### The biaxial strain in the (0001) plane that gives AlFeBi2O6 (R3) a chosen volume per atom

This entry records a search for the biaxial strain in the (0001) plane at which AlFeBi2O6 (R3) attains a volume per atom of 11.520 Å³ to within 0.030 Å³, using PBEsol in GPAW. For this question the available runs cover -2, -1, 0, +1 and +2 % only.

The first run, at +2 %, gives 12.138 Å³. The value so far is too high, and since stretching a crystal usually gives it more volume, the next setting to try is +1 %, which gives 11.972 Å³. By a linear estimate from the last two runs, the target should lie near -1.7 %. Using the closest available setting, -2 %, gives 11.514 Å³. The result lies within the allowed deviation from the target, so the search ends after three runs.